Biaxial strain in the (001) plane as a control on the density of In5BiSb4 (Imm2)

I now ask what biaxial strain in the (001) plane brings the density of In5BiSb4 (Imm2) to 5.740 g/cm³, allowing a tolerance of 0.007 g/cm³. To find out, I carried out a series of PET-OMat-S calculations in UPET. The available data are limited to the settings -1.5, -0.75, 0, +0.75 and +1.5 %.

The first run, at +0.75 %, gives 5.632 g/cm³.

It is known that stretching a crystal usually lowers its density. With the current value too low, this points me towards 0 %, where the result is 5.662 g/cm³.

From the last two runs, a linear estimate puts the target at roughly -1.95 %. At -1.5 %, the nearest available setting, the result is 5.737 g/cm³.

I thus arrive at -1.5 %, where the value of 5.737 g/cm³ satisfies the target of 5.740 g/cm³.